Finding the share of Sb replaced by Bi that gives Sb2TeSe2 (R3m) a chosen volume per atom

Here we search for one setting. What share of Sb replaced by Bi brings the volume per atom of Sb2TeSe2 (R3m) to 29.93 Å³? We accept any result within 0.10 Å³. The runs use the unnamed code with r2SCAN+D3(BJ). Our choice is limited to 0, 25, 50, 75 and 100 %. Any other setting is outside what we can compute.

We start at 75 %. The result is 30.44 Å³. Too high. We need a second point to see which way the value moves. At 50 % it is 29.92 Å³. This is within the tolerance, and the search ends. In total we made two runs.